We searched for the share of Al replaced by In that brought the Debye temperature of ScAl3 (Cu3Au type) to 259.88 K, within 10.00 K, using PBEsol calculations performed with VASP. The grid of settings comprised 0, 33.3, 66.7, 83.3 and 100 % only.

The initial setting was 100 %, giving 232.82 K. Since the result from the extreme setting used first was too low, all remaining candidates lay on one side of it. The run with 83.3 % followed and yielded 266.60 K. The search was thus concluded at 83.3 %, with a value of 266.60 K after two runs.